Among 10 crystals that contain indium, the one with a formation energy of -1.138 eV/atom, within 0.040 eV/atom, was sought. The formation energy was calculated for one candidate at a time at the PBEsol level with SIESTA. The mean atomic mass of each candidate, which is already known, is listed in the following table.

| candidate | structure | mean atomic mass (u) |
|---|---|---|
| InAg2 | P6_3/mmc | 110.2 |
| YScAl2In2N6 | P3m1 | 41.8 |
| GaInSeS | P2_1 | 73.9 |
| GaInSe2 | P4/mmm | 85.6 |
| InCo2Sb | P2_1 | 88.6 |
| Sc3In2N5 | I4/mmm | 43.5 |
| AlIn2N3 | Cm | 49.8 |
| InAu2SnSb | P3m1 | 149.8 |
| InAu5 | R32 | 183.3 |
| Al4GaIn5Sb10 | Pm | 98.5 |

For crystals that contain indium, earlier results indicate that the formation energy is mostly higher when the mean atomic mass is higher. This relation was applied in selecting the candidates. A value of -0.105 eV/atom was obtained for the first candidate, InAu5. Since the value exceeded the target, InCo2Sb, with a lower mean atomic mass of 88.6 u, was calculated next, yielding 0.166 eV/atom. With InCo2Sb, the result departed from the target despite the rule of thumb, so the mean atomic mass is evidently not decisive on its own. The search was then continued. As the value was too high, YScAl2In2N6 was taken next because of its lower mean atomic mass of 41.8 u. A value of -1.113 eV/atom was obtained. Agreement within the tolerance was thereby obtained, and the search among the crystals was ended after three runs.